This search seeks the pressure for which YAl7N8 (P4/mmm) has a band gap of 0.180 eV, with a tolerance of 0.010 eV. Each run is a PBEsol calculation performed in GPAW 26.7.0. Within this study, a crystal can be evaluated at 0, 1.5, 3 and 4.5 GPa only.

At 0 GPa, the initial calculation yields 0.308 eV. The initial calculation was made at an extreme setting and produced a value above the target. This leaves only settings on one side, and the search proceeds to 3 GPa, for which the result is 0.200 eV. The previous step went the right way without going far enough. A run at 4.5 GPa, beyond it, yields 0.147 eV. Although 0.180 eV lies between the results for 3 GPa and 4.5 GPa, which are adjacent among the available settings, neither result falls within the tolerance. Of the two, 3 GPa comes closest, with 0.200 eV. Interpolating linearly gives an estimate of about 3.6 GPa.